We want to find the biaxial strain in the (100) plane at which TiO2 (P4_2/mnm) has a volume per atom of 10.03 Å³, to within 0.02 Å³, using Buckingham in LAMMPS. The settings open to us are -2.4, -1.2, 0, +1.2 and +2.4 %, and no runs are possible in between.

Starting from 0 %, the result is 10.12 Å³.

Our current value is too high. Physics points the way here: stretching a crystal usually gives it more volume. Following that, we moved to -1.2 % and obtained 10.02 Å³.

The result is within the tolerance, which completes the search after two runs.